Selection from crystals that contain barium by formation energy

Calculations with HSE06 (VASP 6.6.1) were run on one candidate after the other to find which of 11 crystals that contain barium has a formation energy of -0.56 eV/atom, with a tolerance of 0.09 eV/atom. For reference, the table below lists the volume per atom of all candidates, taken from earlier calculations.

\begin{tabular}{lrr}
\hline
candidate & structure & volume per atom (Å³) \\
\hline
BaCaScTaO6 & F-43m & 13.41 \\
BaLiCuO2 & P-4m2 & 16.26 \\
Ba2ScTaO6 & Fm-3m & 13.92 \\
BaLi2O2 & I4\_1/amd & 15.73 \\
BaMoO4 & I4\_1/a & 16.84 \\
Ba2TiSnO6 & Fm-3m & 13.28 \\
Ba2BiPO6 & Fm-3m & 13.42 \\
Ba4BiPO & I4mm & 34.93 \\
BaTiSe3 & P4mm & 25.80 \\
BaSrPb4 & P2/m & 36.49 \\
BaCa2PbBiSbS & I4mm & 34.32 \\
\hline
\end{tabular}

Since, for crystals that contain barium, a larger volume per atom has mostly been found together with a higher formation energy, this trend served as a guide for the choice.

1. To begin, BaCa2PbBiSbS is taken, giving a formation energy of -1.11 eV/atom.
2. Since the value is below the target, the next choice is BaSrPb4, whose volume per atom is larger at 36.49 Å³. The result is -0.50 eV/atom.

Because this result lies within the tolerance, this crystal is the one sought, identified after two runs.